**Using the biaxial strain in the (001) plane to reach a given mean nearest-neighbour distance for CdCo2O3 (C2/m)**

For CdCo2O3 (C2/m), which biaxial strain in the (001) plane gives a mean nearest-neighbour distance of 2.1260 Å, to within 0.0008 Å? Calculations with PBE, run in Quantum ESPRESSO, will tell us. The set of available settings is limited to -1, 0, +1 and +2 %.

At 0 %, the first calculation gives 2.1209 Å.

Our value is too low. It is known that stretching a crystal usually moves its atoms apart, so the search continues with +1 %. This gives 2.1264 Å.

The target of 2.1260 Å is met within the tolerance, and the search ends here.